I have 14 crystals that contain bismuth to choose from and want one with a formation energy of -1.0723 eV/atom, within 0.0500 eV/atom. The formation energy is calculated with MS2 in VASP 6.6.1, candidate by candidate. The following table lists the volume per atom for every candidate, as known from earlier calculations.

| candidate | structure | volume per atom (Å³) |
|---|---|---|
| BiSb | P2/m | 32.07 |
| BiSb | NiAs type | 31.35 |
| BiSb | zinc blende | 43.14 |
| NbPb2BiO6 | Pmm2 | 16.77 |
| In4BiP3 | P-43m | 28.40 |
| KMgBi | P4/nmm | 33.70 |
| CdBi2 | I4_122 | 33.14 |
| Ca3Ag3BiP2 | P-6 | 21.86 |
| Bi2SeO2 | I4/mmm | 18.33 |
| Li2PbBiP | P4mm | 23.95 |
| BiSeI | Pnma | 33.82 |
| Li2PbBiSb | P4mm | 27.62 |
| CsBiS2 | R-3m | 30.50 |
| BiSb | rock salt | 30.92 |

Earlier results on crystals that contain bismuth link a larger volume per atom to a higher formation energy in most cases, and I rely on that when picking candidates.

The first candidate is Ca3Ag3BiP2. Its formation energy comes out as -0.6531 eV/atom. Too high, so the next candidate should have a smaller volume per atom. I pick NbPb2BiO6, with 16.77 Å³, which gives -1.6813 eV/atom. Fitting a straight line through the two latest results, I estimate a volume per atom of about 19.78 Å³. No remaining crystal is closer than Bi2SeO2, with 18.33 Å³, which gives -1.0780 eV/atom. So this is the crystal the search was after, and I stop here.